Which of 11 crystals of three elements has a band gap of 2.316 eV, within 0.100 eV? Candidates were calculated one at a time with revPBE in ABINIT 10.8.3. The crystal structures had been relaxed with PBEsol beforehand. The candidates, with their mean atomic mass as already known:

| candidate | structure | mean atomic mass (u) |
|---|---|---|
| GaInN2 | Cm | 53 |
| VPbSe3 | cubic perovskite | 99 |
| KNbO3 | Amm2 | 36 |
| HfPbO3 | P4mm | 87 |
| MgHg4Te5 | I-4m2 | 146 |
| LuTaO4 | P-4m2 | 70 |
| SiGeO4 | Cmmm | 27 |
| TiAl2W | Pmmm | 71 |
| ZrTi3O8 | Cm | 30 |
| MgHg4Se5 | I-4m2 | 122 |
| Al5SbAs4 | I-4m2 | 56 |

The candidates were ordered using earlier results for crystals of three elements: in those, a higher mean atomic mass mostly meant a smaller band gap.

The calculation for LuTaO4, taken first, gave 1.975 eV.

The value was below the target. A lower mean atomic mass was needed, and Al5SbAs4, at 56 u, gave 1.186 eV.

With Al5SbAs4, the result moved away from the target despite its mean atomic mass. The rule of thumb did not hold here, and the search went on. Being too low, the result pointed to a lower mean atomic mass. ZrTi3O8 (30 u) was calculated next and gave 2.368 eV.

This one fell within the tolerance and was taken as the result of the search for 2.316 eV.